**Tuning the band gap of Al2PN (P3m1) by biaxial strain in the (0001) plane**

The aim was to find the biaxial strain in the (0001) plane at which the band gap of Al2PN (P3m1) reached 0.33 eV, within 0.02 eV. This was done with HSE06 calculations in PySCF 2.15.1. Before these calculations, the structures had been relaxed using PBEsol. Runs were possible at -2, 0, +1 and +2 % and at no intermediate or further settings.

The first run, at 0 %, gave 0.25 eV. The value was too low. Since one run alone did not show which way to go, a second run followed at +1 %, giving 0.33 eV. Since this fell within the tolerance, the search stopped after two runs.